Goal: among 8 crystals that contain gallium, find one with a volume per atom of 11.45 Å³, within 0.50 Å³. Volume per atom is calculated one candidate at a time with PBE in VASP.

Available beforehand: mean atomic mass for every candidate.

```
candidate   structure  mean atomic mass (u)
Sm3GaNiS7        P6_3                 66.99
GaBAs2           P3m1                 57.59
La5Ga11Ni6       Cmmm                 82.44
GaInN2         Pmn2_1                 53.14
GaInBN3          P3m1                 39.56
Al5GaSb5As       Pmm2                 74.03
Ga5AsP4            Cm                 54.74
Tb8Ga3Co       P6_3mc                128.30
```

Earlier results for crystals that contain gallium show that a higher mean atomic mass mostly comes with a larger volume per atom. This guides the choice of candidate. Starting point Sm3GaNiS7, result 21.31 Å³. Result too high. Next candidate GaInN2, mean atomic mass 53.14 u, lower than before. Result 13.79 Å³. The result is above target, so GaInBN3, with a lower mean atomic mass of 39.56 u, is next. It gives 11.16 Å³. This crystal meets the target within tolerance. The search stops here.